Which of 15 crystals that contain barium comes to a band gap of 3.41 eV, within 0.10 eV, is found by calculating the candidates one after another with PBEsol in the unnamed plane-wave code.

Earlier calculations already provide the formation energy of each candidate, as listed below.

| candidate | formation energy (eV/atom) |
|---|---|
| BaCl2 (Pnma) | −2.65 |
| Ba2CuO2F (R-3m) | −2.40 |
| BaSrHfPbO6 (P4_2/mmc) | −2.56 |
| BaAs (P-6m2) | −1.03 |
| BaCaTi2O6 (P4/mmm) | −3.20 |
| BaNiIr2 (R3m) | −0.08 |
| BaTiO3 (P4mm) | −3.23 |
| BaLaFe2O6 (R32) | −2.27 |
| BaCu4Pb3Te8 (I4mm) | −0.31 |
| Ba3SeS2 (P-3m1) | −2.13 |
| BaZnPdSb2 (P4/nmm) | −0.71 |
| Ba2Cu2O3 (C2/m) | −1.70 |
| BaSrZrHfO6 (Pmmm) | −3.38 |
| BaNbSb2 (I4/mmm) | −0.57 |
| BaGa2 (P4/nmm) | −0.49 |

In earlier results for crystals that contain barium, the formation energy and the band gap have mostly moved in opposite directions, so that a higher formation energy meant a smaller band gap. The search follows this trend.

First in line is Ba3SeS2, with a result of 1.91 eV.

The result is below the target. Turning to a crystal with a lower formation energy, we pick BaTiO3 (−3.23 eV/atom) and get 1.85 eV.

The rule of thumb does not hold for BaTiO3, whose result moved away from the target. Other things besides the formation energy matter, so the search continues. Since the value falls short, the search moves to BaSrZrHfO6, whose formation energy of −3.38 eV/atom is lower. It gives 3.41 eV.

With this, the target of 3.41 eV is met within the tolerance, and the search among the crystals is over.